Which of 9 crystals of four elements has a minimum optical phonon frequency of 24.7 cm⁻¹, within 5.0 cm⁻¹? To answer this, the minimum optical phonon frequency is calculated with PET-OMat-S in UPET for one candidate after another. Previous calculations provide the bulk modulus for all candidates, summarised here.

| candidate | bulk modulus (GPa) |
|---|---|
| La2FeCoSi2 (P-4m2) | 70.8 |
| Fe2Ni2Pt5Si (P4/mmm) | 194.4 |
| MnAlFeAs (P2_1) | 116.7 |
| Ag2As2PBr (Pmn2_1) | 36.4 |
| ZrHfTi2Si8 (Amm2) | 125.5 |
| AlNiRhRu (F-43m) | 203.1 |
| La2VMnO6 (R-3) | 140.2 |
| TiVMnCu (P4mm) | 157.9 |
| Cd4HgTe4Se (R3m) | 35.4 |

Since earlier results for crystals of four elements mostly pair a higher bulk modulus with a higher minimum optical phonon frequency, the bulk modulus of each candidate serves as a guide to its minimum optical phonon frequency. We start with TiVMnCu, which gives 153.4 cm⁻¹. This is too high, so the next candidate has a lower bulk modulus: Cd4HgTe4Se, whose bulk modulus is 35.4 GPa. It gives 18.9 cm⁻¹. A linear estimate from the last two results places the target near a bulk modulus of 40.7 GPa. The closest remaining candidate is Ag2As2PBr (36.4 GPa), which gives 24.5 cm⁻¹. That value is close enough to 24.7 cm⁻¹, so this crystal is the one sought, found after three runs.